**Finding the strain along [100] under uniaxial stress that gives BaSrZr2O6 (P4/mmm) a chosen volume per atom**

The aim is to find the strain along [100] under uniaxial stress at which the volume per atom of BaSrZr2O6 (P4/mmm) reaches 14.41 Å³, within 0.01 Å³. Calculations with PBEsol in VASP answer this. The calculations are available only at the following settings: -0.75, 0, +0.75 and +1.5 %.

A first calculation is made at 0 %. It yields 14.37 Å³. The last result was too low. The correction follows from the fact that stretching a crystal usually gives it more volume. The next run was made at +0.75 %. This gave 14.44 Å³. The target of 14.41 Å³ is not reached within the tolerance by any available setting. It lies between the results for 0 % and +0.75 %, which are neighbours in the range. The result for +0.75 % is nearer, at 14.44 Å³. A linear estimate puts the target at about +0.43 %.